### Which pressure yields the wanted effective hole mass in SrCN2 (R-3m)

Which pressure gives SrCN2 (R-3m) an effective hole mass of 0.783 mₑ? A deviation of up to 0.004 mₑ is accepted. The effective hole mass is calculated with rev-vdW-DF2 in CP2K. The choice of setting is limited to 0, 2, 4, 6 and 8 GPa.

Start at 0 GPa. This gives 0.856 mₑ. The value from the first run is too high. That run used an extreme setting, so every remaining setting lies on one side. We try 2 GPa next and get 0.828 mₑ. A linear estimate from the last two points gives about 5.2 GPa. We run the closest available setting, 6 GPa, and get 0.785 mₑ. That is within the tolerance, so no further run is needed. Total: three runs.